Among 12 crystals of space group R3m that contain tellurium, we look for one with a maximum zone-centre phonon frequency without LO shift of 225.3 cm⁻¹ ± 4.0 cm⁻¹. Candidates are calculated one by one with SevenNet-0+D3(BJ) in SevenNet. The mean atomic mass of each candidate is already known:

```json
[
  {"candidate": "Sb2Te2S", "mean atomic mass (u)": 106.16},
  {"candidate": "Sb2As2Te5Se", "mean atomic mass (u)": 111.03},
  {"candidate": "InSbTe2S", "mean atomic mass (u)": 104.77},
  {"candidate": "Zn5Te2Se2S", "mean atomic mass (u)": 77.21},
  {"candidate": "In2BiSbTe6", "mean atomic mass (u)": 132.60},
  {"candidate": "InSbTeSe2", "mean atomic mass (u)": 104.42},
  {"candidate": "GaInTeSe", "mean atomic mass (u)": 97.78},
  {"candidate": "Ga4TeSeS2", "mean atomic mass (u)": 68.70},
  {"candidate": "Zn5Hg2Te6S", "mean atomic mass (u)": 108.98},
  {"candidate": "Ga2TeSe", "mean atomic mass (u)": 86.50},
  {"candidate": "InSb3Te4Se2", "mean atomic mass (u)": 114.84},
  {"candidate": "MnCdTe2", "mean atomic mass (u)": 105.64}
]
```

For crystals of space group R3m that contain tellurium, a higher mean atomic mass has mostly gone with a lower maximum zone-centre phonon frequency without LO shift in earlier results, and the choice follows this.

Starting with In2BiSbTe6, the calculation gives 162.0 cm⁻¹. To raise the result, the next crystal has a lower mean atomic mass: Zn5Hg2Te6S, 108.98 u, giving 271.1 cm⁻¹. A linear estimate puts the target at a mean atomic mass of about 118.90 u. InSb3Te4Se2, at 114.84 u, is the nearest remaining candidate and gives 173.9 cm⁻¹. Drawing a straight line through the last two results gives a mean atomic mass of about 111.74 u. The closest remaining crystal is Sb2As2Te5Se, at 111.03 u, with 189.1 cm⁻¹. After four runs, the search ends without a match. The results so far and the rule that guided the search put the wanted mean atomic mass between 108.98 u and 111.03 u, but no untried candidate falls in that range. The closest result was that of Sb2As2Te5Se, at 189.1 cm⁻¹.